The task is to find, among 14 crystals that contain molybdenum, a crystal whose density is 8.619 g/cm³ within 0.300 g/cm³. We use HSE06 in the unnamed plane-wave code and calculate one candidate after the other. We already know the mean atomic mass of all candidates. They are listed below.

| candidate | structure | mean atomic mass (u) |
|---|---|---|
| V3Mo | P4/mmm | 62.19 |
| HfNbMo2N4 | P4/mmm | 64.92 |
| MoC | NiAs type | 53.98 |
| RuMo2 | I4/mmm | 97.66 |
| Al10WMo | P321 | 45.80 |
| WMo3O12 | P4 | 41.48 |
| MoAs | P6_3/mmc | 85.44 |
| NbRuMo2 | P4/mmm | 96.47 |
| RuMoGe | P-6m2 | 89.88 |
| Nb5Mo3 | P4/mmm | 94.05 |
| Ba3MoO6 | C2/m | 60.39 |
| Ni3Mo | Pmmn | 68.01 |
| HfMoN2 | P312 | 75.61 |
| TaMoC2 | Pmm2 | 75.23 |

Earlier results tell us something useful here: among crystals that contain molybdenum, the density is mostly higher when the mean atomic mass is higher. The choice of candidates follows this trend.

1. For Nb5Mo3, our first candidate, the calculation gives 9.327 g/cm³.
2. The value is too high, so we choose RuMoGe, which has a lower mean atomic mass of 89.88 u. The calculation gives 10.466 g/cm³.
3. This goes against the rule of thumb: RuMoGe takes us further from the target. Clearly the mean atomic mass is not the only factor, and the search goes on. Since we are above the target, we move to a lower mean atomic mass and try TaMoC2, with a mean atomic mass of 75.23 u. This gives 11.621 g/cm³.
4. With TaMoC2, the result moved the wrong way. The rule of thumb does not always hold, so other things besides the mean atomic mass matter. The search continues. We need a lower result, which points to a lower mean atomic mass. MoC, with 53.98 u, gives 8.767 g/cm³.

This is within the tolerance, so this crystal is the one we were looking for.